Among 12 crystals that contain molybdenum, which reaches a formation energy of -1.0826 eV/atom to within 0.0600 eV/atom? Calculations with CP2K at the PBE level, one crystal at a time, decide it.

Earlier calculations give the volume per atom of each candidate:

```
candidate	structure	volume per atom (Å³)
HfCo2MoSi2	Pmc2_1	13.468
Al5Mo	P6_322	15.488
Li2HfMoO4	P-6m2	10.004
MoSiC2	P3m1	11.746
Ir3MoO8	C2/m	11.028
WMoTeO9	P2/m	15.450
TaMoCN	R3m	10.854
W2MoGe6	C222	15.622
VMoSi3Ge	Amm2	13.762
Nb2MoCN2	P3m1	10.794
Al10CoMo	R-3	15.137
MoAsP	Cm	16.101
```

Following earlier results for crystals that contain molybdenum, in which a larger volume per atom mostly came with a higher formation energy, the choice is made accordingly.

Starting with MoAsP, the formation energy comes out as -0.3560 eV/atom.

Since the value is too high, we pick HfCo2MoSi2 with its smaller volume per atom (13.468 Å³) and obtain -0.6549 eV/atom.

Above the target, hence Ir3MoO8 next, whose volume per atom of 11.028 Å³ is smaller. Result: -1.0670 eV/atom.

That matches -1.0826 eV/atom within tolerance, and this crystal is the one looked for, found after three runs.